Take TaNbO5 (P2/m). Which biaxial strain in the (001) plane gives it a volume per atom of 14.03 Å³, to within 0.02 Å³? We'll find out by running PET-MAD-S 1.6 in UPET. Runs are possible at -1.5, -0.75, 0, +0.75 and +1.5 %. That's the full list.

The first run is at 0 %, and it gives 13.80 Å³. Right now we are too low. Here is the physics: stretching a crystal usually gives it more volume. That points to +0.75 %. The result is 13.91 Å³.

Draw a straight line through the last two runs. It hits the target at about +1.57 %. The nearest setting we can use is +1.5 %. There we get 14.02 Å³. That is within the tolerance. We stop here.

The table below lists every run so far, in order.

| strain (%) | volume per atom (Å³) |
|---|---|
| 0 | 13.80 |
| 0.75 | 13.91 |
| 1.5 | 14.02 |